The goal is a crystal with an orbital moment of the most magnetic element of 0.0210 μB. A deviation of up to 0.0010 μB is accepted. There are 10 crystals of four elements to choose from. We calculate them one by one with LDA in the unnamed code.

For each candidate, the maximum atomic spin moment is known from earlier work. The table collects these results.

```
candidate   structure  max. spin moment of an atom (μB)
MnAlNiAu         Pmmm                               2.9
FeCu3Se2S2       Cmm2                               2.4
MnInNiRh         Pmmm                               3.6
MnAlNiRh         Pmmm                               3.4
CaCoNiSn2       I-4m2                               0.5
MnCoRhGe        F-43m                               3.3
FeCu3Se2S2      P-42m                               2.5
ZnFe2Co4Si     P4/nmm                               2.6
MnAlNiIr         Pmmm                               3.3
ZnFe2Co4Si     P4/mmm                               2.7
```

Earlier work on crystals of four elements shows a trend. A larger maximum atomic spin moment mostly comes with a lower orbital moment of the most magnetic element. The next candidate is chosen with this in mind. The search begins with ZnFe2Co4Si (P4/nmm), which gives an orbital moment of the most magnetic element of 0.0526 μB. Since the result is too high, MnInNiRh comes next. Its maximum atomic spin moment of 3.6 μB is larger. The calculation gives 0.0206 μB. This is the crystal that was sought.